Using PBE in Quantum ESPRESSO 7.5, we searched for the pressure at which the lattice parameter c of HfO2 (P4_2/nmc) equalled 5.2063 Å within 0.0060 Å. Only 0, 2.5, 5, 7.5 and 10 GPa were open to calculation, so the answer had to be chosen from among these values.

The first run, at 0 GPa, gave 5.2406 Å. At this stage the value was too high. It is known that pressure usually shortens the lattice parameters. The search therefore continued with 5 GPa, and the result was 5.1700 Å. Treating the last two results as lying on a straight line gave an estimate of about 2.4 GPa, so the next run was made at 2.5 GPa, yielding 5.2033 Å. The value was within the tolerance of the target, which ended the search.